The aim is to find the share of Te replaced by S at which SnPb4Te5 (C2/m) has a density of 7.847 g/cm³, to within 0.020 g/cm³. The runs use PBEsol in SIESTA. The settings available for the runs are 0, 20, 60, 80 and 100 %, and no others.

The first run, at 60 %, gives 7.536 g/cm³.
This falls short of the target. A second run at 20 % shows how the value responds, giving 7.799 g/cm³.
The value moved toward the target without reaching it, so we continue to 0 % and get 7.883 g/cm³.
No setting meets the tolerance. The target 7.847 g/cm³ falls between 0 % and 20 %, two neighbouring settings, and the closer of the two is 0 % at 7.883 g/cm³. Interpolating linearly between them gives about 9 %.

The table below lists all runs described above, in the order in which they were made.

```
share replaced (%)  density (g/cm³)
60                            7.536
20                            7.799
0                             7.883
```